Which biaxial strain in the (010) plane gives Sc3InO6 (Cm) the band gap we want

The target is a band gap of 3.46 eV for Sc3InO6 (Cm), within 0.02 eV. I varied the biaxial strain in the (010) plane and calculated each setting with PBE in Quantum ESPRESSO 7.5. The runs are limited to 0, +1.2, +2.4 and +3.6 %.

At +2.4 %, the first result is 3.24 eV. That is too low. One run doesn't show which way to go, so I made a second one at 0 %. It gives 3.46 eV. That is close enough to the target of 3.46 eV, and I stopped there.